# Screening films with (11-20) faces for a target ionisation energy

We search 12 films with (11-20) faces for a crystal with an ionisation energy of 4.83 eV, accepting deviations up to 0.10 eV. Each candidate is calculated separately with PW91 in GPAW. All calculations start from crystal structures that had been relaxed beforehand with r2SCAN.

Values of the band gap from earlier calculations are available for all candidates and are listed below.

| candidate | crystal structure | film | band gap (eV) |
|---|---|---|---|
| Mg2TeSe(11-20) | – | 8 Å, Te at the surface | 2.7 |
| InSb(11-20) | wurtzite | 4.7 Å | 1.5 |
| MgO(11-20) | wurtzite | 16.5 Å | 3.3 |
| HfSiC2(11-20) | P3m1 | 5.0 Å | 0.5 |
| AlInSbP(11-20) | R3m | 8.6 Å | 1.2 |
| MgSe(11-20) | – | 8 Å, Se at the surface | 2.9 |
| Zn2BeSeS2(11-20) | P3m1 | 7.5 Å | 2.6 |
| GeSn2Te2Se(11-20) | P3m1 | 8.5 Å | 0.8 |
| B3SbAs2(11-20) | P3m1 | 7.0 Å | 0.4 |
| KCrS2(11-20) | R-3m | 7.2 Å | 0.2 |
| ZnSiN2(11-20) | P3m1 | 9.1 Å | 1.1 |
| Mg2SeS(11-20) | – | 8 Å, S at the surface | 3.0 |

In earlier results for films with (11-20) faces, those with a larger band gap have mostly shown a higher ionisation energy too, and the selection of candidates relies on this.

1. As the first candidate we take MgSe(11-20). Its ionisation energy comes out at 6.41 eV.
2. Because the last result is too high, we move to AlInSbP(11-20), whose band gap of 1.2 eV is smaller. The calculation yields 4.99 eV.
3. By a straight line through the last two results, the target lies near a band gap of 1.0 eV. ZnSiN2(11-20) comes closest among the rest (1.1 eV) and gives 5.08 eV.
4. For ZnSiN2(11-20) the result departs from the target instead of approaching it, so the band gap cannot be all that matters. The search goes on from here. To bring the value down toward the target, a crystal with a smaller band gap is chosen next: HfSiC2(11-20), at 0.5 eV, which gives 3.67 eV.
5. From the last two results on a straight line, the target lies at about 1.0 eV in band gap. The run on GeSn2Te2Se(11-20) (0.8 eV) gives 4.80 eV.

That agrees with the target of 4.83 eV closely enough, so this is the crystal in question, and the search stops.